Tuning the volume per atom of TiTaC2 (P2/m) by strain along [001] under uniaxial stress

For TiTaC2 (P2/m), the strain along [001] under uniaxial stress is varied until the volume per atom comes within 0.009 Å³ of 10.710 Å³, with each setting calculated in VASP at the r2SCAN level. Calculations can be performed only at -1.5, -0.75, 0, +0.75 and +1.5 %.

At 0 %, a value of 10.690 Å³ is obtained in the first run.

So far the result is too low. It is known that stretching a crystal usually gives it more volume. The search is therefore moved to +0.75 %, and 10.734 Å³ is obtained.

The search ends without a match. Between 0 % and +0.75 %, which are neighbours among the available settings, the target of 10.710 Å³ is crossed, yet both results fall outside the tolerance. 0 % comes closest, giving 10.690 Å³. Linear interpolation places the target at about +0.34 %.